This search looks for the biaxial strain in the (001) plane at which the strain normal to the plane of Sn4PbS5 (I4/mmm) comes to -0.25 %, within 0.03 %, using PET-OMAD-S in UPET. We can run calculations only at -1.5, -0.75, +0.75 and +1.5 %.

At +0.75 %, the first calculation yields -0.15 %. The current result is too high, and a crystal that is stretched in a plane usually gets thinner across it. The next run therefore uses +1.5 % and yields -0.27 %. With the result inside the tolerance around the target of -0.25 %, the search finishes after two runs. To reach exactly -0.25 %, interpolation between the runs suggests a setting of about +1.375 %.